Screening crystals that contain magnesium by band gap

Which of these 13 crystals that contain magnesium has a band gap of 2.83 eV, within 0.10 eV? We find out by calculating one candidate after another with PBEsol in GPAW.

Earlier calculations give the mean nearest-neighbour distance for each candidate, as follows.

```
candidate                  mean nearest-neighbour distance (Å)
MgSnO3 (cubic perovskite)                                 2.16
MgPb3 (Cu3Au type)                                        3.40
MgScTe2I (I-4m2)                                          2.82
MgZrF6 (R-3)                                              1.99
Mg3ZnS4 (Cm)                                              2.38
Mg2CdWSe6 (Imm2)                                          2.46
Mg3Ag2Se4 (P-43m)                                         2.62
MgAg2 (Immm)                                              2.85
MgZnAgSb (F-43m)                                          2.95
LuMg3 (Cu3Au type)                                        3.22
CaMgS2 (P4/mmm)                                           2.72
Ba2Mg (I4/mcm)                                            3.71
SrMgTi2O6 (Fm-3m)                                         2.09
```

The choice is guided by earlier results for crystals that contain magnesium, in which a larger mean nearest-neighbour distance mostly meant a smaller band gap.

1. We start with MgScTe2I, which gives 0.83 eV.
2. Too low. So next a crystal with a smaller mean nearest-neighbour distance: Mg3ZnS4, whose mean nearest-neighbour distance is 2.38 Å. It gives 2.77 eV.

That fits, so the search stops with this crystal after two runs.